Finding a crystal with a given mean nearest-neighbour distance among crystals that contain antimony

In this example we search 12 crystals that contain antimony for a mean nearest-neighbour distance of 2.6730 Å, allowing 0.0400 Å, and we calculate the mean nearest-neighbour distance of one candidate at a time with PET-MAD-S 1.6+D3(BJ) in UPET 0.3.1. As a guide, the following table gives the known mean atomic mass of each candidate.

| candidate | structure | mean atomic mass (u) |
|---|---|---|
| In4SbAsP2 | Pmm2 | 89.74 |
| SbCl3 | P6_3 | 57.03 |
| Sb2Te3 | R-3m | 125.26 |
| B4SbP3 | P-43m | 32.24 |
| Cs2AgSbCl6 | P4/mmm | 70.81 |
| GaInSb2 | P-4m2 | 107.02 |
| Al4SbP3 | Amm2 | 40.33 |
| AlB5Sb6 | Amm2 | 67.63 |
| AlIn4Sb2P3 | R3m | 82.27 |
| ScBi2SbTe6 | R3m | 135.03 |
| InSbTe2Se | R3m | 114.15 |
| Al4B4SbAs3N4 | P-6m2 | 34.61 |

Our choice is guided by earlier results for crystals that contain antimony, in which a higher mean atomic mass mostly went along with a larger mean nearest-neighbour distance. Beginning with AlIn4Sb2P3, we find a mean nearest-neighbour distance of 2.5393 Å. Since the value is too low, the search turns to a higher mean atomic mass, choosing GaInSb2 (107.02 u). It gives 2.7008 Å. The result lies close enough to the target of 2.6730 Å, and this crystal is therefore the one sought.